### A target density of states near the Fermi level among crystals of four elements

Which of 13 crystals of four elements has a density of states near the Fermi level of 0.39 states/eV per atom, within 0.01 states/eV per atom? To find out, we calculate the density of states near the Fermi level with LDA+SOC in GPAW, one candidate at a time. The structures themselves come from an earlier relaxation with rev-vdW-DF2, not from the method used for the properties.

To guide the search, we can use the mean atomic mass of each candidate, which is already known and given in the table.

\begin{tabular}{lrr}
\hline
candidate & structure & mean atomic mass (u) \\
\hline
LiTaAuBr6 & R3 & 96.0 \\
LiTaAuCl6 & R3 & 66.4 \\
NbWSe3S & P3m1 & 91.0 \\
Al2CuGeSe5 & P3m1 & 65.0 \\
In2B2AsN3 & P-6m2 & 46.0 \\
TaMoTe2Se2 & P-6m2 & 115.0 \\
ReWTeSe3 & P3m1 & 122.4 \\
TaMoTe3S & P3m1 & 115.3 \\
GaBAsN & P3m1 & 42.4 \\
NbReSe3S & P3m1 & 91.3 \\
GaGe2SbTe5 & P3m1 & 108.3 \\
TaWTe3S & P3m1 & 129.9 \\
GaInSbCl & P3m1 & 85.4 \\
\hline
\end{tabular}

A useful guide here comes from earlier results for crystals of four elements. In these, a higher mean atomic mass is mostly found together with a higher density of states near the Fermi level, and we chose candidates accordingly. The first candidate is TaMoTe2Se2, and its density of states near the Fermi level comes out as 0.52 states/eV per atom. This is too high, so we next take a crystal with a lower mean atomic mass: NbReSe3S, whose mean atomic mass is 91.3 u. It gives 0.80 states/eV per atom. The result for NbReSe3S does not fit the rule of thumb, since it lies further from the target than before. More than the mean atomic mass must play a part, so we keep searching. We need to bring the value down, so the next crystal should have a lower mean atomic mass. We pick GaBAsN (42.4 u) and get 0.21 states/eV per atom. A linear estimate from the last two results points to a mean atomic mass of roughly 57.3 u. Among the crystals not yet calculated, Al2CuGeSe5 is nearest at 65.0 u, and we obtain 0.39 states/eV per atom. With this result the crystal meets the requirement, and the search stops.